**Search over biaxial strain in the (010) plane for a wanted mean nearest-neighbour distance of NiAg2Pd (Pmmm)**

The question was at which biaxial strain in the (010) plane the mean nearest-neighbour distance of NiAg2Pd (Pmmm) reaches 2.694 Å, within 0.001 Å. It was answered by calculations with PBEsol in SIESTA. The answer has to be looked for among -0.8, 0, +0.8 and +1.6 %, since runs are possible at these settings only.

The search was started at +0.8 %, where 2.712 Å was obtained. The run so far gave a value that is too high, and stretching a crystal usually moves its atoms apart. This points towards -0.8 %, which was run next and gave 2.694 Å. With this result the target of 2.694 Å is reached within the tolerance, and the search was ended after two runs.